# Search over biaxial strain in the (0001) plane for a target strain normal to the plane in HfS2 (CdI2 type)

Using VASP with LDA, we look for the biaxial strain in the (0001) plane at which the strain normal to the plane of HfS2 (CdI2 type) comes to -0.189 %, to within 0.030 %. Sampling is restricted to -1, -0.5, +0.5 and +1 %, with nothing in between.

With -1 % as the starting point, the value is 0.337 %.
The value so far is too high. Since a crystal that is stretched in a plane usually gets thinner across it, the next run moves to -0.5 %, which gives 0.172 %.
From the last two results, a straight line suggests roughly +0.59 %. The nearest choice is +0.5 %, which gives -0.172 %.
The target of -0.189 % is met within the tolerance, and the search is complete after three runs.